## Strain along [111] under uniaxial stress needed for a target density in BaZrO3 (cubic perovskite)

Target: density of BaZrO3 (cubic perovskite) at 6.202 g/cm³ ± 0.005 g/cm³. Variable: strain along [111] under uniaxial stress. Method rigid-ion Morse, program LAMMPS 22 Jul 2025. Runs are available only at -2, -1, 0, +1 and +2 %.

First run at 0 % gives 6.215 g/cm³. +2 % was chosen next because stretching a crystal usually lowers its density and the value so far is too high. It gives 6.165 g/cm³. Bracketed by 0 % and +2 %. Run at +1 %, in between: 6.190 g/cm³. The two neighbouring settings 0 % and +1 % bracket the target of 6.202 g/cm³, yet both results are outside the tolerance, so the search stops here. Nearest result: 6.190 g/cm³, for +1 %. Linear estimate of where the target would be reached: +0.5 %.